## Screening crystals that contain germanium for a target band gap

We are looking for a crystal among 13 crystals that contain germanium whose band gap is 3.0 eV, to within 0.2 eV. Each candidate is calculated with GLLB-SC in GPAW, one after the other. We did not relax the structures with the same method. They had been relaxed with PBEsol before these calculations. The mean atomic mass is already known for each candidate and is listed in the table below.

\begin{tabular}{lrr}
\hline
candidate & structure & mean atomic mass (u) \\
\hline
HfGeO3 & cubic perovskite & 59.82 \\
CaTi2GeO6 & Fm-3m & 30.44 \\
AlCuGeSe4 & I-4 & 68.43 \\
ZrSi4GeN8 & Pm & 27.73 \\
Si2GeN4 & spinel & 26.40 \\
Ti4PdPt3Ge4 & P-43m & 97.80 \\
Si5GeC6 & P3m1 & 23.76 \\
GeSe & R3m & 75.80 \\
Mg4SiGe2SnN8 & P1 & 31.33 \\
ZrSi3GeSnN8 & R3m & 34.21 \\
ZrGe3O8 & C222 & 36.43 \\
GeSiC2 & Cm & 31.18 \\
GeS & R3m & 52.34 \\
\hline
\end{tabular}

We let earlier results guide the search. For crystals that contain germanium, those with a higher mean atomic mass have mostly shown a smaller band gap.

We started with GeSe, which gives 0.5 eV.

The result is below the target, which points to a crystal with a lower mean atomic mass. Next is ZrSi3GeSnN8 (34.21 u), giving 2.2 eV.

Too low. We therefore moved to a lower mean atomic mass and took Si5GeC6, with 23.76 u. It yields 2.9 eV.

This is within the tolerance, so this crystal is the one sought.